A search over crystals that contain magnesium for a given band gap

The task is to find, among 15 crystals that contain magnesium, a crystal with a band gap of 3.9 eV, within 0.2 eV. Candidates are calculated one after another with LDA in VASP. Structural relaxation was carried out beforehand, with r2SCAN. The table below lists the candidates together with their mean atomic mass, which is already known.

| candidate | structure | mean atomic mass (u) |
|---|---|---|
| MgCdPb2Sb4 | I-4 | 130 |
| MgZnTe2 | R3m | 86 |
| K3MgCd2F9 | P-3m1 | 36 |
| Mg2SiGeO6 | R3 | 25 |
| MgSiSnO5 | Amm2 | 31 |
| MgCdPb2As4 | I-4 | 106 |
| Mg2TaAlO6 | Fm-3m | 35 |
| Mg2Si | antifluorite | 26 |
| Mg2PtSn | P6_3/mmc | 91 |
| MgCdPb2P4 | I-4 | 84 |
| BaMgZrHfO6 | I-4 | 53 |
| MgCdPb2N4 | I-4 | 76 |
| MgNb2S4 | Pnnm | 48 |
| Mg2TaPt3 | P4/mmm | 136 |
| Mg6AuSb | Amm2 | 58 |

Among crystals that contain magnesium, a higher mean atomic mass has mostly been found together with a smaller band gap in earlier results. The search makes use of this. The search opens with MgCdPb2As4. Its band gap is 0.0 eV. The value is below the target, which points to a lower mean atomic mass. Accordingly, Mg2SiGeO6 (mean atomic mass 25 u) is calculated and gives 4.8 eV. From the last two results, a linear estimate places the target near a mean atomic mass of 40 u. K3MgCd2F9, with 36 u, is the nearest candidate left and gives 3.9 eV. Since this is within the tolerance, this crystal is the one that was looked for.